This section determines the share of Nb replaced by W required for Nb (bcc) to reach a density of 13.35 g/cm³ within 0.50 g/cm³. All runs were performed in VASP at the r2SCAN level. Of all conceivable settings, runs are possible only at 0, 25, 50, 75 and 100 %.

Starting at 25 % gave 10.98 g/cm³. As the result lies below the target and the trend is not yet known, a second point was calculated at 50 %, with the result 13.65 g/cm³. With this result inside the tolerance, the search was concluded after two runs.